## Selection among crystals that contain tantalum by formation energy

This search looks for a crystal with a formation energy of −0.8398 eV/atom, within 0.1000 eV/atom, among 10 crystals that contain tantalum. Each candidate is calculated separately with r2SCAN as implemented in the unnamed code. The table below lists the mean nearest-neighbour distance of each candidate, taken from earlier calculations.

| candidate | structure | mean nearest-neighbour distance (Å) |
|---|---|---|
| TaW3Mo | Fmm2 | 2.73 |
| TaMoCS | P3m1 | 2.30 |
| TiTaW2 | Cmm2 | 2.73 |
| HfTaNb4N6 | Amm2 | 2.20 |
| TiTa2C3 | P-3m1 | 2.21 |
| ZrTiTaSi6 | P2 | 2.59 |
| LaMg2TaO6 | P4/mmm | 2.20 |
| KBaTa2O6 | Fm-3m | 2.19 |
| ScTaO4 | Cmc2_1 | 1.95 |
| Ta5NbC6 | P-3m1 | 2.23 |

Earlier results for crystals that contain tantalum show that those with a larger mean nearest-neighbour distance mostly have a higher formation energy. This guides the choice of candidates. For the first candidate, ScTaO4, the formation energy comes out as −3.3405 eV/atom. With the value too low, the next choice is ZrTiTaSi6, whose mean nearest-neighbour distance of 2.59 Å is larger. The calculation gives −0.4839 eV/atom. Since the value exceeds the target, the search moves to a smaller mean nearest-neighbour distance and takes Ta5NbC6 (2.23 Å). Its result is −0.7347 eV/atom. This is above the target, so a crystal with a smaller mean nearest-neighbour distance is taken next: TiTa2C3, with a mean nearest-neighbour distance of 2.21 Å. It gives −0.8832 eV/atom. With this result the target of −0.8398 eV/atom is met within the tolerance, and the search among the crystals ends here.